This section finds the biaxial strain in the (001) plane giving W2MoO9 (Cmmm) a minimum direct gap of 1.07 eV, within 0.01 eV, using MS2 calculations in VASP. The calculations use structures previously relaxed with PBEsol. The permitted settings are 0, +1.2, +2.4 and +3.6 %. No other values can be requested.

A first calculation at 0 % gives 1.15 eV. The search started at an end of the setting range. That run gave a value above the target, so the remaining candidates all lie on one side of it. +2.4 % is next and gives 0.97 eV. Fitting a straight line to the last two results puts the target near +1.1 %. The run at +1.2 %, the closest available setting, gives 1.06 eV. The result matches 1.07 eV within the tolerance. The search ends after three runs.